The target here is a volume per atom of 12.62 Å³ for Zn2As2O7 (C2/m), accepted within 0.03 Å³. Runs at different values of the biaxial strain in the (010) plane are calculated with PBE in VASP 6.6.1 until one meets it. Runs are available only at the following settings: -2.4, -1.2, 0, +1.2 and +2.4 %.

At 0 %, the first calculation gives 12.50 Å³. Because stretching a crystal usually gives it more volume, and the value so far is too low, the workflow moves to +1.2 %. This run gives 12.64 Å³. The search is complete after two runs, because this value is within the tolerance. If the results are interpolated, the setting for exactly 12.62 Å³ comes out at about +1.03 %.